## Screening of crystals that contain barium by volume per atom

Among 12 crystals that contain barium, the one with a volume per atom of 12.4 Å³, within 0.1 Å³, was sought. The volume per atom was calculated for one candidate at a time with PBE+U in VASP 6.6.1.

Known values of mean atomic mass for the candidates are given in the table.

\begin{tabular}{lrr}
\hline
candidate & structure & mean atomic mass (u) \\
\hline
Ba3FeGe5O14 & P1 & 45.9 \\
Ba3Ta2FeO9 & C2/m & 64.9 \\
Ba3NbMnO7 & Aea2 & 56.0 \\
BaLu2MnF10 & I4/mmm & 52.3 \\
BaCa2V6O12 & P-6 & 34.1 \\
Ba2Fe2NiO6 & Cmce & 49.2 \\
BaV2FeO7 & Pmn2\_1 & 37.0 \\
Ba3NiO4F & I4/mcm & 61.5 \\
Ba2Fe3AgO6 & Fmmm & 53.8 \\
Ba2LaMn2O7 & I4/mmm & 53.0 \\
BaNi2Si2O7 & Cmcm & 35.2 \\
Ba2MnCr2O8 & C2/m & 43.2 \\
\hline
\end{tabular}

Earlier results for crystals that contain barium show that those with a higher mean atomic mass mostly have a larger volume per atom. This relation was used to guide the choice of candidates.

A value of 11.6 Å³ was obtained for the first candidate, BaCa2V6O12. This result is too low, so a candidate with a higher mean atomic mass was taken next: BaV2FeO7, with a mean atomic mass of 37.0 u. It gave 15.4 Å³. A straight line through the last two results indicates a mean atomic mass near 34.7 u. Among those left, BaNi2Si2O7 (35.2 u) is nearest and gave 13.9 Å³. The search for a crystal with a target of 12.4 Å³ ended without success. It was inferred from the results and from the guiding rule that the mean atomic mass of such a crystal should lie between 34.1 u and 35.2 u. No untried candidate was available in this range, and the closest result recorded was BaCa2V6O12's, at 11.6 Å³.